Matching a target transverse speed of sound within a set of crystals of space group P4/mmm

The question is which of 12 crystals of space group P4/mmm reaches a transverse speed of sound of 1.889 km/s within 0.070 km/s. Calculations with SevenNet-l3i5 in SevenNet 0.13.0 address one candidate at a time.

Previously calculated volumes per atom of the candidates are as follows.

```
candidate,volume per atom (Å³)
Ba2ZrHfO6,15.1
Y2InCu,24.5
Sc2ZnAl,18.9
ZnAlW2,15.2
Ba2HfPbO6,15.6
Ni5GeAs,12.3
VAl2Ge,15.0
Ba2TiTaO6,13.7
Hg4Te2SeS,26.4
BaHfAl2O6,10.6
YInP2,22.2
Al6CuW,14.7
```

The choice relies on earlier results for crystals of space group P4/mmm: where the volume per atom is larger, the transverse speed of sound is mostly lower.

The search begins with YInP2, which gives 2.408 km/s. Above target. Y2InCu, whose volume per atom is larger at 24.5 Å³, gives 1.918 km/s. With a target of 1.889 km/s, this crystal meets the criterion, and no further crystals are needed.